Task: among 10 crystals that contain germanium, find one with an elastic constant C12 of 160.6 GPa, within 5.0 GPa. Each candidate is calculated in turn with PBEsol in VASP. Earlier calculations give the volume per atom of each candidate. The table lists them.

| candidate | volume per atom (Å³) |
|---|---|
| ZrSi3GeSnN8 (R3m) | 10.274 |
| ZnGeO3 (R-3) | 9.940 |
| Ba4GeBr4 (P-43m) | 46.009 |
| Ta6SiGe (Pm-3) | 16.549 |
| Sr2HfGeO6 (Fm-3m) | 12.225 |
| Ge3SnTe4 (R-3m) | 27.012 |
| GeSn (wurtzite) | 28.490 |
| Cs2PtGe2 (P-3m1) | 44.388 |
| MgHgGe2As4 (I-4) | 24.892 |
| BaSrHfGeO6 (F-43m) | 12.577 |

Earlier results for crystals that contain germanium help here. In these, the elastic constant C12 is mostly lower when the volume per atom is larger.

1. We begin with Sr2HfGeO6 and get 107.5 GPa.
2. That is too low. So a crystal with a smaller volume per atom is next: ZnGeO3, with 9.940 Å³. It gives 161.2 GPa.

This is the crystal we were looking for.